The question is at which strain along [001] under uniaxial stress the band gap of GeSn2N4 (P2_1/m) reaches 0.513 eV, within 0.006 eV. Calculations with PBEsol in VASP answer it. Calculations are available only at -2, -1, 0, +1 and +2 %.

The search starts at 0 %, which gives 0.542 eV.

This is too high, and a single run does not show which way to go, so a second run is made at +1 %. It gives 0.511 eV.

With this value inside the tolerance, no further runs are needed.

By interpolation between the runs, the setting for exactly 0.513 eV is about +0.94 %.